# Finding the strain along [010] under uniaxial stress that gives AlGa2InS6 (Cm) a set band gap

Task: find the strain along [010] under uniaxial stress at which the band gap of AlGa2InS6 (Cm) reaches 1.35 eV within 0.01 eV, using PBEsol+D3(BJ) calculations in GPAW 26.7.0. Before these calculations, the structures were relaxed using PBEsol. The search is restricted to the settings -1.5, -0.75, 0, +0.75 and +1.5 %.

The run at -0.75 % comes out at 1.42 eV.

Too high, and one run shows no direction, so a second run follows at -1.5 %: 1.44 eV.

A linear estimate puts the target at about +1.87 %, so +1.5 % is next and gives 1.32 eV.

A straight line through the last two runs reaches the target near +0.75 %. The nearest available setting, +0.75 %, gives 1.36 eV.

The target of 1.35 eV is met within the tolerance, and the search stops here.

The table lists every run above in order of execution.

| strain (%) | band gap (eV) |
|---|---|
| -0.75 | 1.42 |
| -1.5 | 1.44 |
| 1.5 | 1.32 |
| 0.75 | 1.36 |